At what pressure does the lattice parameter a of WTeSe3O3 (Cmm2) come to 7.7910 Å, within 0.0060 Å? This is answered by calculations with PET-OMAD-S, carried out in UPET 0.3.1. Within this data set, results can only be looked up at 0, 1, 2 and 3 GPa.

The first setting tried is 0 GPa, and the result is 7.8021 Å. At this point the value is too high. The search continues on the side given by the fact that pressure usually shortens the lattice parameters, which leads to 2 GPa and a result of 7.7446 Å. The results at 0 GPa and 2 GPa enclose the target. The run at 1 GPa, between them, gives 7.7730 Å. No available setting gives a result close enough to 7.7910 Å. The target lies between the results of two neighbouring settings, 0 GPa and 1 GPa, and neither is within the tolerance. 0 GPa comes closest, with 7.8021 Å. On a straight line between the two results, the target falls at about 0.4 GPa.

The table below lists all of the runs described above, in the order in which they were made.

| pressure (GPa) | a (Å) |
|---|---|
| 0 | 7.8021 |
| 2 | 7.7446 |
| 1 | 7.7730 |